# Finding the pressure that gives AlB3As2N6 (P3m1) a chosen density

The question is which pressure brings the density of AlB3As2N6 (P3m1) to 3.93 g/cm³, within 0.03 g/cm³. Runs with GFN1-xTB in tblite are used to find it. The available runs cover the settings 0, 2, 4, 6 and 8 GPa. No other setting can be run.

The initial setting is 0 GPa. It gives 3.74 g/cm³.

It is known that pressure raises the density. With the current value too low, this fixes the side on which the next setting lies. The run at 4 GPa gave 4.08 g/cm³.

Following a straight line through the two latest results, the target should lie near 2.2 GPa. The run is made at 2 GPa and yields 3.94 g/cm³.

This value is within the tolerance. The search ends after three runs.